**Films with (110) faces: picking a crystal by its work function**

The task is to find, among 10 films with (110) faces, one with a work function of 6.27 eV, to within 0.10 eV. Each candidate needs its own PBEsol calculation in the unnamed code.

The following table shows, for each candidate, the mean nearest-neighbour distance that earlier calculations report.

| candidate | crystal structure | film | mean nearest-neighbour distance (Å) |
|---|---|---|---|
| Al3SbP2(110) | – | 12 Å, Sb at the surface | 2.3862 |
| AuO(110) | P2_1/c | 14.0 Å | 2.0019 |
| Ti2ZnSn(110) | Pmmm | 9.5 Å | 2.7738 |
| Fe2CoNi2(110) | I4/mmm | 3.5 Å | 2.3825 |
| Fe4CoPt5(110) | P4/mmm | 5.7 Å | 2.6177 |
| La2GaIn(110) | P4/mmm | 10.7 Å | 3.2210 |
| NiCuO4(110) | Imma | 4.0 Å | 1.8003 |
| ZrTiSi4(110) | F222 | 6.4 Å | 2.4962 |
| AlFe(110) | CsCl type | 6.2 Å | 2.4483 |
| SrAg2(110) | Imma | 10.1 Å | 2.8974 |

Earlier results for films with (110) faces show that a larger mean nearest-neighbour distance mostly goes with a smaller work function. We use this to choose the next candidate. The first candidate is AlFe(110), and its work function comes out as 4.83 eV. The result lies below the target. You move to a smaller mean nearest-neighbour distance and pick AuO(110) (2.0019 Å), which yields 6.32 eV. The value is close enough to 6.27 eV, so this crystal is the answer.